## Finding the biaxial strain in the (001) plane at which Pt2SiGe (Pmma) reaches a target mean nearest-neighbour distance

The task is to tune the biaxial strain in the (001) plane for Pt2SiGe (Pmma) until its mean nearest-neighbour distance is 2.479 Å, give or take 0.002 Å. Each run is a PET-OMAD-S calculation in UPET 0.3.1. The setting is limited to a fixed set. It can take -2, -1, 0, +1 and +2 %, and nothing in between.

First run: +2 %. Result: 2.462 Å. As the first run was made at an end of the range and fell short, there is just one direction left to explore. Trying 0 % gives 2.486 Å.

A straight line through the last two runs reaches the target at about +0.6 %. The nearest available setting is +1 %. It gives 2.474 Å. No setting meets the target. 0 % and +1 % are neighbours, and 2.479 Å lies between their results. Neither result is within the tolerance. The closest is +1 %, with 2.474 Å. A straight line between the two results reaches 2.479 Å at about +0.6 %.